# Adjustment of pressure to obtain a prescribed density for Sc2Sb2Te3Se3 (Pm)

This section describes a search for the pressure that brings the density of Sc2Sb2Te3Se3 (Pm) to 5.93 g/cm³, with a tolerance of 0.03 g/cm³. All runs use rev-vdW-DF2 in VASP 6.6.1. Runs are restricted to the settings 0, 1, 2 and 4 GPa.

At 0 GPa, a value of 5.61 g/cm³ is obtained in the first run.

Because pressure raises the density and the current value is too low, 2 GPa is chosen for the next run. It yields 5.93 g/cm³.

With this result inside the tolerance, the search is complete after two runs.